Formation energy of crystals of space group P1: selection of a candidate

This section searches 13 crystals of space group P1 for a formation energy of -0.69 eV/atom, with a tolerance of 0.09 eV/atom. The formation energy of each candidate is computed in turn with MACE 0.3.16 at the MACE-MPA-0 level. From earlier calculations, the volume per atom of each candidate is known. The values are given in the following table.

| candidate | volume per atom (Å³) |
|---|---|
| ZrHf2SnO8 | 12.03 |
| HfV3Se8 | 20.59 |
| YAl6InO12 | 11.11 |
| Ta5NbC2N | 13.87 |
| Zr3HfTe2S2O4 | 16.82 |
| Si2GeSnO8 | 17.70 |
| ScAlGa2O6 | 11.17 |
| ScInSiSnO7 | 13.48 |
| GeO2 | 20.21 |
| Co2Ni2SiGe3 | 13.11 |
| Li2Al2SiGe3O12 | 10.84 |
| Mg3ZnCd2O6 | 13.71 |
| Al3Ga5O12 | 9.25 |

For crystals of space group P1, earlier results indicate that the formation energy is mostly higher when the volume per atom is larger. This rule guided the next choice.

Starting with Li2Al2SiGe3O12, the calculated formation energy is -2.41 eV/atom.

Because the result is too low, Si2GeSnO8 is calculated next, as its volume per atom of 17.70 Å³ is larger. It gives -2.30 eV/atom.

Since the value is too low, the next candidate should have a larger volume per atom. HfV3Se8 (20.59 Å³) is chosen and gives -0.64 eV/atom.

HfV3Se8 gives -0.64 eV/atom and meets the target after three runs.